We want to find the strain along [110] under uniaxial stress at which the density of SrC2 (I4/mmm) reaches 3.323 g/cm³, within 0.007 g/cm³. To answer this, we run PBEsol calculations in SIESTA. Keep in mind that runs are possible at -3, -1.5, 0, +1.5 and +3 % and at no other settings.

We start with +1.5 % and obtain 3.275 g/cm³. The result is too low. Physics helps with the next choice here: stretching a crystal usually lowers its density. Following this, we move to −1.5 %, which gives 3.345 g/cm³.

By a linear estimate through the last two runs, the target lies near −0.6 %. The run at 0 %, the nearest available setting, gives 3.309 g/cm³. Between −1.5 % and 0 % there is no further setting to try, and the target of 3.323 g/cm³ sits between their results without either one being close enough. We therefore report 0 %, whose result of 3.309 g/cm³ is the closer one. If the value changed linearly between the two, the target would be reached at about −0.6 %.